We determine the biaxial strain in the (001) plane at which the volume per atom of Ti3VSi2Ge2 (Pmmm) reaches 14.931 Å³ to within 0.020 Å³, using r2SCAN calculations performed with the unnamed code. Runs could be performed exclusively at -1.6, -0.8, 0, +0.8 and +1.6 %, and no intermediate settings were considered.

The search starts at 0 % and returns 14.809 Å³. The value obtained so far is too low. Since stretching a crystal usually gives it more volume, the next run used +1.6 %, which gave 15.060 Å³. The straight line through the preceding two runs meets the target at roughly +0.78 %. At the nearest available setting, +0.8 %, the result is 14.936 Å³. The result agrees with the target of 14.931 Å³ within the tolerance, which concludes the search.